Among 11 crystals that contain gallium, one with a band gap of 0.31 eV within 0.07 eV is sought. Candidates are calculated one after another using PBEsol in VASP 6.6.1. Before these calculations, the structures had been relaxed using PBE.

The mean atomic mass of each candidate is already known and is listed below.

```
candidate           mean atomic mass (u)
BaGaGeH (P3m1)                      70.2
AlGaIn2O6 (Cm)                      42.2
YGaO3 (R3c)                         41.3
Ga4Ni3Pt (R3)                       81.3
Ga5AsP4 (R3m)                       54.7
Sc2AlGaInN5 (Cm)                    37.1
Ga4GeS8 (C2/m)                      46.8
GaPd3Pb2 (R-3m)                    133.9
Ca6GaN5 (P6_3/mcm)                  31.7
GaAlAs2 (F-43m)                     61.6
GaCu6Pt (P4/mmm)                    80.8
```

Earlier calculations on crystals that contain gallium indicate that mean atomic mass and band gap mostly move in opposite directions: a higher mean atomic mass usually accompanies a smaller band gap. The candidates are chosen accordingly.

GaCu6Pt is taken first and gives 0.00 eV. This is too low, so a crystal with a lower mean atomic mass is taken next: BaGaGeH, whose mean atomic mass is 70.2 u. It gives 0.00 eV. As the result falls short of the target, the next candidate has a lower mean atomic mass. This is GaAlAs2, at 61.6 u, which gives 0.56 eV. The search ended without a match. The results so far and the rule that guided the search place the wanted crystal at a mean atomic mass between 61.6 u and 70.2 u, but none of the untried candidates lies in that range. The closest result was that of GaAlAs2, at 0.56 eV.